Candidates are taken from 9 crystals that contain calcium and calculated one by one with SIESTA at the AM05 level, until one has a band gap within 0.090 eV of 1.735 eV. Structure relaxation was carried out with r2SCAN prior to the calculations reported here. Known values of mean atomic mass for all candidates:

| candidate | structure | mean atomic mass (u) |
|---|---|---|
| CaBAs | C2/m | 41.9 |
| Ba2SrCaCu4Bi4 | C2/m | 124.4 |
| Ba2SrCaLi4Bi4 | C2/m | 105.5 |
| Ca2PI | R-3m | 59.5 |
| Ca3SnO | Pm-3m | 51.0 |
| Ca2ZrTiO6 | P4/mmm | 31.5 |
| Ba2Na4SrCaBi4 | C2/m | 110.9 |
| BaCaTi2O6 | Amm2 | 36.9 |
| CaTiO3 | I4/mcm | 27.2 |

Earlier results for crystals that contain calcium show that those with a higher mean atomic mass mostly have a smaller band gap. This guides the choice of candidates. For Ba2SrCaLi4Bi4, the first candidate, the calculation gives 0.294 eV. Since the value is below the target, Ca2PI is chosen for its lower mean atomic mass (59.5 u). Result: 1.720 eV. This is the crystal being searched for, and the search ends.